Determination of the biaxial strain in the (001) plane that gives MgZnHgTe3 (Imm2) a specified strain normal to the plane

The task is to determine the biaxial strain in the (001) plane at which the strain normal to the plane of MgZnHgTe3 (Imm2) reaches -2.052 %, within 0.300 %. This is addressed by calculations with PBEsol in GPAW. Only the following settings can be evaluated: -2, -1, +1 and +2 %.

An initial run is made at +1 % and gives -1.316 %. At this stage the result is too high. It is known that a crystal that is stretched in a plane usually gets thinner across it. The search therefore moves to +2 %, where the value is -2.661 %. The neighbouring settings +1 % and +2 % give results on either side of -2.052 %, and both miss the tolerance. The best available setting is therefore +2 %, with -2.661 %. On a straight line between the two results, the target corresponds to about +1.5 %.